This search looked for the thickness of a film with (100) faces that brought the electron affinity of AgIO4 (I-42m) to 6.410 eV, with a tolerance of 0.030 eV, using PBEsol in GPAW. Only the settings 5.2, 7.8, 10.4 and 13 Å were available for the runs.

The search began at 10.4 Å, which gave 6.240 eV. The result was too low. With only one point, the direction was unknown, so 5.2 Å was tried next, and it gave 5.824 eV. As the result had moved away from the target, the direction was reversed and 13 Å was tried. It gave 6.407 eV. This met the tolerance, and no further runs were needed. In total, three runs were made.

The complete set of runs, in the order they were submitted, is given in the table that follows.

```
thickness (Å)  electron affinity (eV)
10.4                            6.240
5.2                             5.824
13                              6.407
```